**Searching among crystals of space group P4/mmm that contain carbon for a chosen bulk modulus**

To find which of 12 crystals of space group P4/mmm that contain carbon reaches a bulk modulus of 339.88 GPa within 3.00 GPa, candidates are calculated in turn with r2SCAN in VASP 6.6.1.

The formation energy of each candidate is already known from earlier calculations and is listed in the table below.

```
candidate	formation energy (eV/atom)
NbMoC2	-0.2973
TiNbC2	-0.9047
TaVC2	-0.6053
ZrTiC2	-0.9509
HfTiC2	-1.0425
TiTaC2	-0.9524
TaMoC2	-0.3052
ZrHfCN	-1.6291
HfTaC2	-0.9723
ZrHfC2	-1.1213
ZrTaC2	-0.9016
ZrMoC2	-0.4456
```

The search is guided by a trend seen in earlier results for crystals of space group P4/mmm that contain carbon, where a higher formation energy mostly comes with a higher bulk modulus.

1. Starting with TiTaC2, we obtain 305.94 GPa.
2. To raise the value toward the target, we move to a higher formation energy with TaVC2, whose formation energy is -0.6053 eV/atom. Its result is 323.80 GPa.
3. As the result falls short of the target, we turn to a crystal with a higher formation energy, namely TaMoC2 (-0.3052 eV/atom), which yields 340.28 GPa.

Its result matches the target of 339.88 GPa within the tolerance, so the search stops after three runs with this crystal.